**Ga2In2As3P (Pm): locating a target mean nearest-neighbour distance as a function of biaxial strain in the (001) plane**

The biaxial strain in the (001) plane at which the mean nearest-neighbour distance of Ga2In2As3P (Pm) reaches 2.467 Å, within 0.002 Å, is determined from PET-OMat-S calculations performed with UPET. No settings other than -3.6, -2.4, -1.2 and 0 % were available for the calculations.

A value of 2.498 Å results from the initial calculation at 0 %. The value obtained so far was too high. Since stretching a crystal usually moves its atoms apart, the search was moved to -1.2 %, where 2.487 Å was obtained.

A linear estimate from the last two runs places the target near -3.4 %, so the closest available setting, -3.6 %, is used next and yields 2.467 Å. The result falls within the tolerance, and the search was terminated at this point.

All runs described above are listed in the table below in the order in which they were performed.

```
strain (%)  mean nearest-neighbour distance (Å)
0                                         2.498
-1.2                                      2.487
-3.6                                      2.467
```